Searching among crystals that contain copper for a prescribed volume per atom

The task is to find one of 15 crystals that contain copper whose volume per atom is 13.525 Å³, within 0.700 Å³. The volume per atom is obtained from calculations with SevenNet-0 in SevenNet 0.13.0, made for a single candidate at a time. What is known in advance is the mean atomic mass of each candidate, set out below.

| candidate | mean atomic mass (u) |
|---|---|
| KVCuN2 (P-4m2) | 36.32 |
| CdCu2SnTe4 (I-42m) | 108.58 |
| AlCu (CsCl type) | 45.26 |
| Ga2CuAgTe3Se (P1) | 96.58 |
| NaCuO (I4/mmm) | 34.18 |
| Sr2ZnCu2S2O2 (I4/mmm) | 51.54 |
| Al3CuAg (P3m1) | 50.47 |
| NiCu7Ag2Pt2 (Pmmm) | 92.45 |
| Al5CoNi3Cu (P4mm) | 43.35 |
| InCuAu (P6_3/mmc) | 125.11 |
| CoNiCuRh (Cm) | 71.02 |
| Li2Cu3F6 (C2/m) | 28.96 |
| Co3Cu5Ru2 (P-6m2) | 69.67 |
| AlGaCu2O4 (P2/m) | 35.97 |
| CuSe (P4_2/mmc) | 71.26 |

Among crystals that contain copper, a higher mean atomic mass has mostly gone together with a larger volume per atom in earlier results. The search makes use of this tendency.

The search starts with Al3CuAg, and the result is 16.607 Å³.

This is too high, so a crystal with a lower mean atomic mass comes next: AlGaCu2O4, whose mean atomic mass is 35.97 u. It gives 10.789 Å³.

Taking the last two results as lying on a straight line, one expects the target near a mean atomic mass of 42.79 u. We therefore calculate Al5CoNi3Cu, whose mean atomic mass of 43.35 u is the closest left, and obtain 12.263 Å³.

This is too low, so a crystal with a higher mean atomic mass comes next: AlCu, whose mean atomic mass is 45.26 u. It gives 13.307 Å³.

The value lies within the tolerance, so this is the crystal the search was meant to find.